Which of 9 crystals of space group Cmce has a band gap of 5.4 eV, within 0.1 eV? The band gap is calculated for one candidate at a time with PBE in CP2K 2026.2. Structural relaxation was not part of these runs. It had been done before, with PBEsol.

The following table lists the candidates with their mean atomic mass, which is known beforehand.

| candidate | mean atomic mass (u) |
|---|---|
| In | 114.8 |
| LaSO | 62.3 |
| Ag2AuPb2 | 165.4 |
| Ba3AlAs3 | 94.8 |
| Ga | 69.7 |
| WBi2O6 | 77.5 |
| SiO2 | 20.0 |
| LaSb2 | 127.5 |
| MoBi2O6 | 67.8 |

A guide for the search comes from earlier results for crystals of space group Cmce. Within this group, a higher mean atomic mass mostly goes with a smaller band gap.

MoBi2O6 is calculated first, and its band gap is 0.2 eV. The result lies below the target, which points to a lower mean atomic mass. The next candidate is SiO2, with 20.0 u, and it gives 5.4 eV. The deviation is within the tolerance. The crystal sought has therefore been found after two runs.